The volume per atom of CdS (zinc blende) should reach 24.65 Å³ within 0.04 Å³. The biaxial strain in the (111) plane is varied to find the point. Method: LDA, program: CP2K. The choice is limited to -1, 0, +1 and +2 %. Runs at other settings are not possible.

Starting point: 0 %. Result: 24.41 Å³. Current value: too low. Since stretching a crystal usually gives it more volume, the search moves toward +2 %. The run at +2 % gives 24.93 Å³. A straight line through the last two runs reaches the target at about +0.9 %. The nearest available setting is +1 %. It gives 24.67 Å³. Target met: +1 % gives 24.67 Å³. Runs made: three runs.

The table below gives every run described above, in order.

| strain (%) | volume per atom (Å³) |
|---|---|
| 0 | 24.41 |
| 2 | 24.93 |
| 1 | 24.67 |